Search over 15 crystals of space group I-4. Target electronic permittivity: 4.49 within 0.10. Each candidate is a separate r2SCAN calculation in the unnamed code. The following table gives the band gap of each candidate. All values come from earlier calculations.

```
candidate    band gap (eV)
LaYV2O8              3.227
Li2BeSnS4            3.036
GeSnSe4              1.859
Al5AsN4              2.379
Al4SeC2S             1.874
AlGaCu2S4            1.708
CaMgAlAgS4           2.698
GaAgSnS4             1.874
ScAlCuAgS4           1.777
Mg2SiGeN4            4.035
Ca2SiGeN4            4.314
BeAg2SnS4            1.411
AlPO4                6.500
MgZnAlCuTe4          1.855
Al5Sb4As             1.540
```

Known trend for crystals of space group I-4: as band gap rises, electronic permittivity mostly falls. The choice of candidates follows this. First: ScAlCuAgS4. Result: 6.36. Too high. So the next pick has a larger band gap. LaYV2O8, with 3.227 eV, gives 4.55. This crystal fits. The search is complete after two runs.